## Finding the biaxial strain in the (001) plane at which NiPd5Ge3 (Amm2) reaches a target mean nearest-neighbour distance

At which biaxial strain in the (001) plane does the mean nearest-neighbour distance of NiPd5Ge3 (Amm2) reach 2.4787 Å, within 0.0002 Å? Calculations with SevenNet-l3i5 in SevenNet answer this. Calculations can be done at -2.4, -1.6, -0.8 and 0 % and at no other setting.

Starting at -2.4 %, the result is 2.4691 Å.

It is known that stretching a crystal usually moves its atoms apart. With the current value too low, the search continues at -0.8 %, which yields 2.4788 Å.

This is within the tolerance, and the search ends.

Between the runs, an interpolation gives about -0.816 % as the setting for exactly 2.4787 Å.